# Target band gap of SrCa2P2O8 (R-3m) reached through the strain along [0001] under uniaxial stress

For SrCa2P2O8 (R-3m), the strain along [0001] under uniaxial stress giving a band gap of 6.13 eV (within 0.01 eV) is determined by a series of r2SCAN runs in VASP 6.6.1. Calculations are available for 0, +1.2, +2.4 and +3.6 % only.

The search is started at +2.4 %, which gives 6.06 eV. The value is too low. Since one run does not show which way to go, a second run is made at 0 %, giving 6.13 eV. With this, the tolerance is satisfied. In total, two runs were made.